## Finding the pressure that gives AlN (wurtzite) the isotopically pure lattice thermal conductivity at 300 K we want

We run UPET 0.3.1 with PET-OMAD-S on AlN (wurtzite) and change the pressure until the isotopically pure lattice thermal conductivity at 300 K lands on 326.4 W/(m K), within 3.0 W/(m K). We can only run calculations at 0, 1.5, 3, 4.5 and 6 GPa, so those are the settings we have to work with.

We begin with 0 GPa, which gives 298.6 W/(m K). Starting at an end of the range, we get a value that is too low. That leaves one direction to search in. 3 GPa comes next and gives 328.5 W/(m K). That is within the tolerance, so we stop here after two runs.